The question is which biaxial strain in its plane brings the mean nearest-neighbour distance of Sn5SeS9 (single layer) to 2.6120 Å, within 0.0020 Å. Calculations with MACE-MPA-0+D3(BJ) in MACE answer it. Runs are available only at 0, +1, +2 and +3 %.

The search begins at +2 %, with a result of 2.6063 Å. Stretching a crystal usually moves its atoms apart. With the value too low, the next run uses +3 % and gives 2.6164 Å. No setting meets the tolerance. The target 2.6120 Å lies between the results of the neighbouring settings +2 % and +3 %, but neither is close enough. The closest is +3 %, at 2.6164 Å. Linear interpolation between the two reaches the target at about +2.6 %.